The task: find the biaxial strain in the (001) plane at which Ga2AsP (P-4m2) has a band gap of 0.84 eV, give or take 0.01 eV. Calculations with PBE, run in Quantum ESPRESSO 7.5, will answer it. For this question, the allowed settings are -1.6, -0.8, 0, +0.8 and +1.6 %. A run at any other setting is not possible.

At 0 %, the first run comes out at 0.80 eV. This value is below the target, and one point alone does not show the direction to move. A second run at +0.8 % gives 0.72 eV.

Wrong direction this time, so we go to the other side, to -0.8 %. The result is 0.84 eV. That is within the tolerance of the target, so the search is finished.